Matching a required maximum zone-centre phonon frequency without LO shift within crystals of space group P-6m2

This section searches 12 crystals of space group P-6m2 for a maximum zone-centre phonon frequency without LO shift of 680.72 cm⁻¹, with a tolerance of 20.00 cm⁻¹. Each candidate is calculated in turn with PET-OMAD-S using UPET.

Earlier calculations provide the volume per atom for all candidates. These values are collected below.

| candidate | volume per atom (Å³) |
|---|---|
| AlGaPN | 15.345 |
| Ta2VN3 | 9.956 |
| Ta2NbP3 | 15.476 |
| Al2CuPt | 14.159 |
| ScTi6Mo | 16.973 |
| Cd3Si3B2C2 | 14.185 |
| La2ZnPtGe2 | 22.488 |
| TaNb2C3 | 11.327 |
| NaBiS2 | 29.012 |
| Zr3WN4 | 11.221 |
| Na3LiS4 | 20.515 |
| VMoN2 | 9.122 |

Within crystals of space group P-6m2, earlier results link a larger volume per atom to a smaller value of maximum zone-centre phonon frequency without LO shift in most cases. The candidates are chosen accordingly.

The calculation for Cd3Si3B2C2, taken first, yields 733.25 cm⁻¹. This result is too high, so the next candidate has a larger volume per atom: Ta2NbP3, with 15.476 Å³. It gives 396.82 cm⁻¹. To raise the value, the next candidate is AlGaPN, with a smaller volume per atom of 15.345 Å³. Its result is 578.09 cm⁻¹. Taken together with the rule that guided the search, the results so far place the volume per atom of the wanted crystal between 14.185 Å³ and 15.345 Å³. None of the untried candidates has a volume per atom in that interval, so the search ends here after three runs. The closest result was that of Cd3Si3B2C2, at 733.25 cm⁻¹.